Question: which of 10 crystals of space group P1 that contain phosphorus has a minimum direct gap of 0.368 eV, within 0.050 eV? The minimum direct gap is calculated with PBEsol in VASP 6.6.1, one candidate at a time.

Known formation energy, taken from earlier calculations, per candidate:

```
candidate       formation energy (eV/atom)
Na6AsPSe4S4                         −0.770
Mg3ZnSi4P8                          −0.377
Al5InAs3P3                          −0.448
Mg2AsP7                             −0.297
Al12BiSb2As3P6                      −0.347
Al2Ga3InAs4P2                       −0.348
BPO4                                −2.292
Ga6Sb2As3P                          −0.240
Si2Bi3PO14                          −1.528
Al3Ga2InAs2P4                       −0.411
```

For crystals of space group P1 that contain phosphorus, earlier results indicate that the minimum direct gap is mostly smaller where the formation energy is higher. The search uses this to decide which candidate to try. The search starts with Al3Ga2InAs2P4. The result is 1.437 eV. Above the target. A higher formation energy is needed, so Ga6Sb2As3P comes next, with −0.240 eV/atom. Its result is 0.202 eV. A linear estimate from the last two results gives a formation energy of about −0.263 eV/atom. The nearest candidate left is Mg2AsP7 (−0.297 eV/atom). Result: 0.466 eV. Status: no match. Expected formation energy range: −0.297 eV/atom to −0.240 eV/atom, from the results so far and the search rule. Untried candidates in this range: none. Closest result: Mg2AsP7, with 0.466 eV.